Which of 9 crystals of space group R-3m has a band gap of 0.827 eV, within 0.080 eV? The band gap is calculated for one candidate at a time with r2SCAN in GPAW. All structures are those obtained by prior relaxation with PBE.

For each candidate the mean atomic mass is known beforehand:

```
candidate,mean atomic mass (u)
AlCu2Pt,87
AlAgO2,42
ScInN2,47
AlCuO2,31
MgZnSe2,62
GeC,42
AlAuO2,64
K2ZrB2O6,26
Cd2SeS,84
```

In earlier results for crystals of space group R-3m, those with a higher mean atomic mass mostly showed a smaller band gap. Candidates are chosen with this in mind. The first candidate, AlAgO2, gives a band gap of 1.781 eV. To lower the result, MgZnSe2, with a higher mean atomic mass of 62 u, is calculated next: 0.850 eV. This crystal is therefore the one sought, and the search ends.